## Screening crystals that contain niobium by formation energy

The question is which of 9 crystals that contain niobium has a formation energy of -0.508 eV/atom, within 0.050 eV/atom. The formation energy is calculated for one candidate at a time with r2SCAN in the unnamed code.

The mean nearest-neighbour distance of each candidate is known from earlier calculations and is listed below.

```
candidate,mean nearest-neighbour distance (Å)
ZrTi2NbSi8 (Cm),2.513
TiNbCN (P4mm),2.160
TaNb6 (I4/mmm),2.858
HfNb2C3 (P-3m1),2.257
NbAlO4 (Cmc2_1),1.826
YNbBe2Ge2 (P-3m1),2.402
HfTi2NbN4 (P-6m2),2.165
ZrNbC (R3m),2.221
TiTaNbC3 (Imm2),2.195
```

Among crystals that contain niobium, the mean nearest-neighbour distance and the formation energy have mostly risen together in earlier results: where the mean nearest-neighbour distance is larger, the formation energy is usually higher. The search uses this as a guide.

First candidate: TiTaNbC3, with a formation energy of -0.876 eV/atom. Since the value is too low, a larger mean nearest-neighbour distance is needed. HfNb2C3 has 2.257 Å and gives -0.860 eV/atom. That is too low, so the next candidate should have a larger mean nearest-neighbour distance: YNbBe2Ge2, with 2.402 Å. It gives -0.540 eV/atom. That matches the target of -0.508 eV/atom, and the search stops after three runs.